## Electron affinity of Na2S (antifluorite) as a function of thickness of a film with (110) faces

For Na2S (antifluorite), we look for the thickness of a film with (110) faces at which the electron affinity equals 2.26 eV within a tolerance of 0.01 eV. The answer is found by running PBE calculations in VASP 6.6.1 at several settings. Structural relaxation was done in a separate, earlier step with LDA, and the values here were computed on the resulting structures. Runs can be carried out at 6.8, 11.3, 15.8 and 20.3 Å and at no other settings.

The search begins at 6.8 Å, where the result is 2.40 eV. The search began at one end of the settings, where the result turned out too high. Only one direction was left open after that, and the following run, at 11.3 Å, gave 2.26 eV. As this lies within the tolerance of the target, the search ended at this point.